The aim is to find which of 14 crystals that contain tantalum has a volume per atom of 10.5 Å³, within 0.6 Å³. The volume per atom is calculated for one candidate at a time with PET-OMat-S in UPET.

The candidates and their known mean atomic masses are listed in the table.

```json
[
  {"candidate": "TaMnAlRh (F-43m)", "mean atomic mass (u)": 91.44},
  {"candidate": "ZrTa2C3 (Cmcm)", "mean atomic mass (u)": 81.53},
  {"candidate": "Sr2LaTaAs4 (C2/m)", "mean atomic mass (u)": 99.35},
  {"candidate": "TaFeO4 (Cmmm)", "mean atomic mass (u)": 50.13},
  {"candidate": "Ta3W2 (I4/mmm)", "mean atomic mass (u)": 182.11},
  {"candidate": "Ta2NbVC2 (P3m1)", "mean atomic mass (u)": 88.30},
  {"candidate": "HfTaGeO6 (Imm2)", "mean atomic mass (u)": 58.67},
  {"candidate": "Ta3SbS10 (P4mm)", "mean atomic mass (u)": 70.37},
  {"candidate": "Ta3NbO8 (Immm)", "mean atomic mass (u)": 63.65},
  {"candidate": "TiTa2Nb2WN6 (P-6)", "mean atomic mass (u)": 71.96},
  {"candidate": "Zr2TiTaN2 (Amm2)", "mean atomic mass (u)": 73.21},
  {"candidate": "TaW5Mo2 (I4/mmm)", "mean atomic mass (u)": 161.51},
  {"candidate": "TaNi6Ir2Si3 (Pm)", "mean atomic mass (u)": 83.48},
  {"candidate": "La2TaNbN4 (P-6m2)", "mean atomic mass (u)": 75.96}
]
```

Earlier results for crystals that contain tantalum show that those with a higher mean atomic mass mostly have a larger volume per atom. This was used to guide the choice of the next candidate. The first candidate is La2TaNbN4, and its volume per atom comes out as 13.6 Å³. Since the value is too high, the next candidate is HfTaGeO6, with a lower mean atomic mass of 58.67 u. Its result is 10.5 Å³. The search stopped here, since this crystal gives the required value within the tolerance.